For In2SeS (P-6m2), the biaxial strain in the (0001) plane is sought at which the minimum direct gap equals 0.99 eV, with a tolerance of 0.03 eV. The values are obtained from calculations with G0W0@PBE in VASP. The crystal structures used in these calculations had previously been relaxed with r2SCAN+D3(BJ). For this purpose, computations are limited to the values -1, 0, +1 and +2 %.

An initial calculation at 0 % yields 1.21 eV. As the value is too high and the direction of change is not yet known, a second run at −1 % is performed, with a result of 1.43 eV. The last two runs, joined by a straight line, indicate the target at roughly +1.0 %. The closest setting that can be used is +1 %, where the result is 0.99 eV. This value lies within the tolerance, and the search concludes.